We have 12 films with (11-20) faces. We look for one with an ionisation energy of 4.4 eV, within 0.1 eV. Each candidate is calculated separately with LDA, using CP2K 2026.2. Structure relaxation was done earlier, with PBEsol. The table lists the band gap for each candidate. These values come from earlier calculations.

| candidate | crystal structure | film | band gap (eV) |
|---|---|---|---|
| Al2PN(11-20) | P3m1 | 6.9 Å | 1.5 |
| Zn2TeS(11-20) | P3m1 | 8.1 Å | 2.0 |
| MgZnSe2(11-20) | R3m | 6.1 Å | 2.2 |
| CdTe(11-20) | wurtzite | 9.2 Å | 1.7 |
| YScAlN3(11-20) | P3m1 | 8.0 Å | 0.6 |
| MnHgTeSe(11-20) | P3m1 | 6.6 Å | 0.2 |
| GaAlN2(11-20) | P3m1 | 9.4 Å | 2.3 |
| Ca2SbCl(11-20) | P3m1 | 4.6 Å | 1.3 |
| Ga3AlN4(11-20) | P3m1 | 6.3 Å | 2.0 |
| InBP2(11-20) | R3m | 5.4 Å | 0.2 |
| MnZnSe2(11-20) | P3m1 | 4.0 Å | 1.0 |
| Zn2HgTe3(11-20) | P3m1 | 4.4 Å | 2.0 |

To choose, we look at earlier results for films with (11-20) faces. There, a higher ionisation energy mostly goes with a larger band gap.

First we calculate GaAlN2(11-20). This gives 6.1 eV.

We are too high. A crystal with a smaller band gap should help. YScAlN3(11-20) has 0.6 eV and gives 3.5 eV.

By a linear estimate, the target needs a band gap of about 1.2 eV. The nearest crystal left is Ca2SbCl(11-20), with 1.3 eV. Its value is 4.4 eV.

So this is the crystal we wanted. The search took three runs.